### Tuning the density of InN (zinc blende) through the share of In replaced by Al

For InN (zinc blende), I determine with PBE+D2 calculations in Quantum ESPRESSO the share of In replaced by Al at which the density comes to 3.2 g/cm³ within 0.2 g/cm³. I could only run calculations at 0, 25, 50, 75 and 100 %, so the answer is restricted to these settings.

The initial run at 0 % gives a value of 6.9 g/cm³. I began at an extreme of the setting range and obtained a value above the target. That left settings on one side only, and I continued with 50 %, which yielded 5.4 g/cm³. Since the previous step went the right way but not far enough, the next run is at 100 %. The result is 3.2 g/cm³. This matches the target of 3.2 g/cm³ within the tolerance, so I stopped the search after three runs.